The question addressed here is which biaxial strain in the (0001) plane brings the maximum zone-centre phonon frequency without LO shift of W2MoS6 (P3m1) to 466.8 cm⁻¹, to within 1.0 cm⁻¹, and it is answered by a series of r2SCAN+D3(BJ) calculations with the unnamed code. Within the present set of calculations, the setting can take only the values -3, -1.5, 0, +1.5 and +3 %, and values in between are not accessible.

At 0 %, the starting point of the search, the result is 475.0 cm⁻¹.

Because the value is too high and the direction of the change is not yet known, a second calculation is carried out at +1.5 %, giving 467.4 cm⁻¹.

This lies within the tolerance around the target of 466.8 cm⁻¹, so the search ends here after two runs.